# A numerical search through crystals that contain lithium for a wanted linear thermal expansion coefficient at 300 K

Aim: a crystal among 10 crystals that contain lithium with a linear thermal expansion coefficient at 300 K of 15.71 ×10⁻⁶/K, within 0.70 ×10⁻⁶/K. Method: PET-OMAD-S in UPET 0.3.1, one candidate at a time. From earlier calculations I already have the bulk modulus for every candidate:

\begin{tabular}{lrr}
\hline
candidate & structure & bulk modulus (GPa) \\
\hline
LiAu3 & Cu3Au type & 120 \\
K4Li4SeS3 & I4mm & 28 \\
KLiSe & P4/nmm & 25 \\
LiInSi & half-Heusler & 51 \\
NaLiN2O6 & R-3 & 35 \\
LiCu3 & Cu3Au type & 105 \\
LiGa2AgTe4 & I-4 & 36 \\
LiAl2Pt & Heusler & 121 \\
Li3Ga2 & R-3m & 39 \\
LiZn & Fd-3m & 47 \\
\hline
\end{tabular}

I guide the choice by a trend seen in earlier results for crystals that contain lithium: those with a higher bulk modulus mostly have a smaller linear thermal expansion coefficient at 300 K. Run 1: NaLiN2O6, with a linear thermal expansion coefficient at 300 K of 39.68 ×10⁻⁶/K. Since the result exceeds the target, I choose LiAl2Pt, with a higher bulk modulus of 121 GPa. It yields 12.33 ×10⁻⁶/K. I estimate with a straight line through the last two results that the target lies at a bulk modulus of about 110 GPa. The nearest remaining candidate, LiCu3 (105 GPa), gives 17.96 ×10⁻⁶/K. The linear estimate points to a bulk modulus of about 111 GPa. I take LiAu3, whose bulk modulus of 120 GPa is nearest among the remaining ones, and get 15.38 ×10⁻⁶/K. With this crystal the target is met, and I end the search after four runs.